The question is at which share of Al replaced by Ga the density of Al2PN (P3m1) reaches 3.04 g/cm³, within 0.10 g/cm³. Calculations with PET-OMAD-S in UPET 0.3.1 are used to answer it. Calculations are available only at 0, 25, 50, 75 and 100 %.

The search begins at 75 %, which yields 4.38 g/cm³. The result lies above the target. A single run gives no direction, so the next run is at 100 %. This yields 4.94 g/cm³.

A straight line through the last two runs reaches the target at about 15 %. The nearest available setting is 25 %, which gives 3.28 g/cm³. The last step went the right way but not far enough. The next run is at 0 %, further on. It gives 2.74 g/cm³. No available setting meets the target of 3.04 g/cm³. The results for 0 % and 25 % lie on either side of it. 25 % comes closest, at 3.28 g/cm³. Linear interpolation places the target near 14 %.